Using CP2K 2026.2 with revPBE+D3(BJ), I determine at which share of Bi replaced by P the band gap of Ca4BiSbO (I4mm) is 1.120 eV, to within 0.030 eV. The protocol allows runs at 0, 33.3, 66.7 and 100 % and at no other settings.

Run 1 is at 100 %. It gives 1.167 eV. I began at the extreme setting of the range. That result was above the target, which leaves only the settings on one side. With 66.7 % I get 1.034 eV. No available setting meets the tolerance. The target of 1.120 eV lies between the results for 66.7 % and 100 %, which are neighbouring settings, but neither result is close enough. The closer of the two is 100 %, at 1.167 eV. A straight line between the two results reaches 1.120 eV at about 88 %.